Which thickness of a film with (11-20) faces brings the band gap of Zn2Cd2SeS3 (R3m) to 1.904 eV within 0.030 eV? Runs with LDA in SIESTA answer this. All crystal structures had been relaxed with HSE06 before these calculations. Calculations exist for 4, 6, 8 and 10 Å and for no other settings.

The first run, at 4 Å, gives 2.512 eV.

The first run used an end setting and gave a value that was too high. Only settings on one side remain. The next is 8 Å, which gives 1.913 eV. That matches 1.904 eV within the tolerance, and the search is done.